Finding the biaxial strain in the (10-10) plane that gives CuCSN (R3m) a chosen mean nearest-neighbour distance

For CuCSN (R3m), the mean nearest-neighbour distance should reach 1.4739 Å, within 0.0005 Å. The biaxial strain in the (10-10) plane needed is found with HSE06 in VASP. The choice is limited to -3, -2, -1 and 0 %, since runs are possible only there.

At 0 %, the first run gives 1.4777 Å. So far the result is too high, and stretching a crystal usually moves its atoms apart. The search therefore continues with -2 %, giving 1.4704 Å. A linear estimate from the last two runs puts the target near -1.0 %. The closest available setting is -1 %, which gives 1.4738 Å. At -1 %, with 1.4738 Å, the target of 1.4739 Å is met after three runs.